We search 12 crystals of four elements for a Young's modulus of 29.91 GPa, within 7.00 GPa, calculating one candidate at a time with SevenNet-l3i5+D3(BJ) in SevenNet.

Earlier calculations give the mean nearest-neighbour distance for every candidate, as shown in the following table.

| candidate | structure | mean nearest-neighbour distance (Å) |
|---|---|---|
| Zr2BrN2Cl | R3m | 2.373 |
| Sc2GaInO6 | R3 | 2.031 |
| HgSbAsO6 | P312 | 1.947 |
| GaIn3Se3S | Cm | 2.541 |
| GaInSeS | Pm | 2.483 |
| RbLiBrCl | R3m | 2.853 |
| ZrHfGe2O8 | I-4m2 | 1.819 |
| Zn5TeSe2S2 | I-4m2 | 2.419 |
| PtSnSe2S2 | Pm | 2.488 |
| BaSrZr2O6 | Pmm2 | 2.233 |
| AlGaCu2O4 | P2/m | 1.884 |
| Li2YBiS4 | C2/m | 2.679 |

For crystals of four elements, earlier results indicate that the Young's modulus is mostly lower where the mean nearest-neighbour distance is larger. The choice of candidates follows this.

1. A first calculation for PtSnSe2S2 gives 56.10 GPa.
2. This is too high, so a crystal with a larger mean nearest-neighbour distance is next: GaIn3Se3S, with a mean nearest-neighbour distance of 2.541 Å. It gives 31.51 GPa.

The crystal matches the target value 29.91 GPa within the tolerance, which ends the search.